### On the dependence of the volume per atom of Sc2ZrAs2S2 (Pmmm) on biaxial strain in the (010) plane

The aim is to find, by calculation with PBEsol in Quantum ESPRESSO, the biaxial strain in the (010) plane for which the volume per atom of Sc2ZrAs2S2 (Pmmm) equals 19.6 Å³ within 0.1 Å³. Calculations are available at -3, -1.5, 0, +1.5 and +3 % and at no other settings.

Starting at 0 % gives a value of 20.6 Å³. So far the result is too high. It is known that stretching a crystal usually gives it more volume, and this points the search toward -3 %. The value there is 19.6 Å³. Since this falls within the tolerance, the search is complete.